## The biaxial strain in the (001) plane that gives GaAlSb2 (P-4m2) a chosen density

For GaAlSb2 (P-4m2), the aim is to locate the biaxial strain in the (001) plane at which the density equals 4.83 g/cm³ within 0.01 g/cm³. The runs below were done with PET-OMat-S+D3(BJ) in UPET 0.3.1. For this question the available runs cover 0, +0.75, +1.5 and +2.25 % only.

The opening run is made at 0 % and comes out at 4.87 g/cm³.

The value so far is too high, and since stretching a crystal usually lowers its density, the next setting to try is +0.75 %, which gives 4.83 g/cm³.

This meets the target of 4.83 g/cm³ within the tolerance, and the search is complete.